Sought is the biaxial strain in the (100) plane at which Cd3HgSe2S2 (Pmm2) has a strain normal to the plane of −1.4 % (within 0.2 %). Calculations with PBE+D3(BJ) in CP2K 2026.2 are used for this. No settings other than -1.5, -0.75, +0.75 and +1.5 % are accessible for the runs.

At −1.5 %, a value of 1.6 % is found in the first run. It is known that a crystal that is stretched in a plane usually gets thinner across it. With the current value too high, the search was therefore moved to +0.75 %, which gave −0.8 %.

The linear estimate from the last two runs is about +1.31 %. At +1.5 %, the closest setting available, −1.5 % is obtained. The target of −1.4 % is reached within the tolerance. No further settings were tried.

For reference, all runs are collected below in the order in which they were made.

| strain (%) | normal strain (%) |
|---|---|
| −1.5 | 1.6 |
| 0.75 | −0.8 |
| 1.5 | −1.5 |